**Working out the strain along [111] under uniaxial stress needed for a given volume per atom in ZnTe (zinc blende)**

What we set out to find was the strain along [111] under uniaxial stress that brought the volume per atom of ZnTe (zinc blende) to 28.077 Å³ within 0.020 Å³, using PBEsol calculations in VASP. Only the settings 0, +1, +2 and +3 % are admissible for the calculations.

We opened with a run at +3 %. It returned 28.394 Å³. At this point the value was too high. We knew that stretching a crystal usually gives it more volume, so we moved to +2 %, which gave 28.236 Å³. A straight line through the last two runs reached the target at about +1.0 %. The nearest setting available was +1 %, and it gave 28.088 Å³. This result was close enough to the target of 28.077 Å³, and the search ended after three runs.

All of the runs from above are collected in the table below, first to last.

| strain (%) | volume per atom (Å³) |
|---|---|
| 3 | 28.394 |
| 2 | 28.236 |
| 1 | 28.088 |